Here the question is which of 9 crystals of space group R-3m that contain tellurium gives a density of states near the Fermi level of 0.65 states/eV per atom. A deviation of 0.01 states/eV per atom is allowed. The density of states near the Fermi level is calculated candidate by candidate, using PBEsol in GPAW 26.7.0.

The table below shows the mean nearest-neighbour distance for each candidate. These values come from earlier calculations.

| candidate | mean nearest-neighbour distance (Å) |
|---|---|
| AgSbTe2 | 2.96 |
| HgPbTe2 | 3.07 |
| Cd2TeSe | 2.87 |
| Co3Ge2Te2 | 2.51 |
| Zn2TeSe | 2.69 |
| Hg2TeSe | 2.90 |
| In2TeS | 2.88 |
| ZnCoTe2 | 2.64 |
| CdPbTe2 | 3.06 |

Earlier results for crystals of space group R-3m that contain tellurium show a trend. Those with a larger mean nearest-neighbour distance mostly have a lower density of states near the Fermi level. This guides the choice. The first candidate is Co3Ge2Te2. Its density of states near the Fermi level comes out at 1.00 states/eV per atom. That is too high. So the next crystal should have a larger mean nearest-neighbour distance. The choice is Cd2TeSe, with a mean nearest-neighbour distance of 2.87 Å. It gives 0.32 states/eV per atom. Draw a straight line through the last two results. It reaches the target near a mean nearest-neighbour distance of 2.70 Å. The closest remaining candidate is Zn2TeSe, with 2.69 Å. Its result is 0.31 states/eV per atom. Against the rule of thumb, Zn2TeSe moved the result away from the target. The mean nearest-neighbour distance is not the only factor. The search continues. Since the result is below the target, we pick ZnCoTe2 with its smaller mean nearest-neighbour distance of 2.64 Å. That gives 0.64 states/eV per atom. The value lies within the tolerance. The crystal we wanted has been found.